### Reaching a target volume per atom in Si3Ge3N8 (C2) by varying the share of Si replaced by Sn

To find the share of Si replaced by Sn at which Si3Ge3N8 (C2) has a volume per atom of 12.1 Å³, within 0.1 Å³, a series of PBEsol calculations was run in GPAW 26.7.0. Runs can be performed at 0, 33.3, 66.7 and 100 %, and at no settings in between.

A first calculation at 0 % returns 10.5 Å³.

The opening run sat at one end of the available settings, and the value it produced was too low. The remaining candidates all lie on one side, so 66.7 % comes next. Its result is 12.1 Å³. Since this falls within the tolerance, the search is finished.